**Finding the biaxial strain in the (001) plane that gives La3NbO7 (Cmcm) a set minimum direct gap**

At which biaxial strain in the (001) plane does La3NbO7 (Cmcm) reach a minimum direct gap of 2.78 eV, within 0.01 eV? PBEsol calculations in Quantum ESPRESSO answer this. Runs are possible only at -3.6, -2.4, -1.2 and 0 %.

At 0 %: 3.04 eV. Since the first run, at an end setting, already gave a value that is too high, only one side is left. Next: -1.2 %, giving 2.97 eV. A straight line through the last two runs reaches the target near -4.5 %. The nearest available setting, -3.6 %, gives 2.78 eV. This is within the tolerance of the target, so the search ends.